The task is to find the biaxial strain in the (001) plane that gives FeP (Pnma) a mean nearest-neighbour distance of 2.218 Å. The result may differ from the target by 0.001 Å. Each run uses PBE in VASP. The only settings that can be computed are -1.5, -1, -0.5 and 0 %.

A first calculation at 0 % yields 2.227 Å. The current value is too high. From physics, stretching a crystal usually moves its atoms apart. The search therefore moves to -1 %. This run gives 2.221 Å. A straight line through the two latest runs suggests about -1.50 %. The run is made at -1.5 %, the closest available setting. It gives 2.218 Å. This is within the tolerance of the target. The search stops here.